# Adjusting the biaxial strain in the (110) plane to reach a target maximum zone-centre phonon frequency without LO shift in GaN (zinc blende)

We look for the biaxial strain in the (110) plane at which GaN (zinc blende) has a maximum zone-centre phonon frequency without LO shift of 553 cm⁻¹. A result within 2 cm⁻¹ of this counts as a match. All runs use PBEsol in VASP 6.6.1. We cannot choose any setting we like here. The only ones we can run are -1.2, 0, +1.2 and +2.4 %.

Our first calculation is at 0 %, and the result is 534 cm⁻¹. This is too low. From one run alone we cannot tell which way to move, so a second run is made at +2.4 %. It gives 517 cm⁻¹. The result moved away from the target, so we reverse the direction and run at -1.2 %. It gives 553 cm⁻¹. Because this is within the tolerance, the search is finished after three runs.